### The search for a specified density of states near the Fermi level among crystals that contain platinum

Using LDA in SIESTA 5.4.2, we calculate the density of states near the Fermi level of one candidate after another from 13 crystals that contain platinum until one comes within 0.1 states/eV per atom of 1.3 states/eV per atom.

The following table shows the mean nearest-neighbour distance of the candidates, as found in earlier calculations.

| candidate | structure | mean nearest-neighbour distance (Å) |
|---|---|---|
| TiAlPt2 | P4mm | 2.56 |
| Pt3Ir | P4/mmm | 2.71 |
| Cu2Pt | Immm | 2.56 |
| Ni2PtRuSi4 | Pm | 2.32 |
| CoPtSi2 | Pmc2_1 | 2.28 |
| Pd3Pt | Cu3Au type | 2.72 |
| Fe2PdPt | Pmmm | 2.62 |
| NbPtRu2 | Heusler | 2.67 |
| NiPt3 | Cu3Au type | 2.68 |
| Co2PdPtSi4 | Pm | 2.28 |
| NiPtSi2 | Pmn2_1 | 2.33 |
| CoPtGe2 | P2_1 | 2.39 |
| AlCuPt2 | P4/mmm | 2.62 |

For crystals that contain platinum, previous results indicate that the density of states near the Fermi level is mostly higher where the mean nearest-neighbour distance is larger. The search makes use of this when choosing the next crystal.

The first candidate is Ni2PtRuSi4, whose density of states near the Fermi level comes out as 0.3 states/eV per atom.

Since the value falls short of the target, the next candidate should have a larger mean nearest-neighbour distance. This is Fe2PdPt, at 2.62 Å, which yields 0.6 states/eV per atom.

As the result lies below the target, the next choice is Pd3Pt, with a larger mean nearest-neighbour distance of 2.72 Å. It gives 1.9 states/eV per atom.

The last two results, taken on a straight line, point to a mean nearest-neighbour distance of about 2.67 Å. We therefore take NbPtRu2, whose mean nearest-neighbour distance of 2.67 Å is nearest, and obtain 1.3 states/eV per atom.

This is the crystal that was sought, so the search stops after four runs.